### Finding a target density for InCoCuAu (F-43m) by varying the biaxial strain in the (110) plane

Using LDA in VASP, we calculate the density of InCoCuAu (F-43m) at several settings of the biaxial strain in the (110) plane, looking for the one that gives 13.104 g/cm³ within 0.030 g/cm³. Runs are available at -3.6, -2.4, -1.2 and 0 % and at no other settings.

To begin, we try 0 %. The result is 12.829 g/cm³.

The result is too low, and stretching a crystal usually lowers its density. Following that, we choose -2.4 % for the next run and obtain 13.169 g/cm³.

The runs at -2.4 % and 0 % fall on either side of the target. We therefore try -1.2 %, which lies between them, and get 12.998 g/cm³.

The search ends without a match. The settings -2.4 % and -1.2 % sit next to each other, and the target of 13.104 g/cm³ falls between their results, yet both miss the tolerance. Of the two, -2.4 % comes closest with 13.169 g/cm³. If we draw a straight line between the two results, it meets the target at roughly -1.9 %.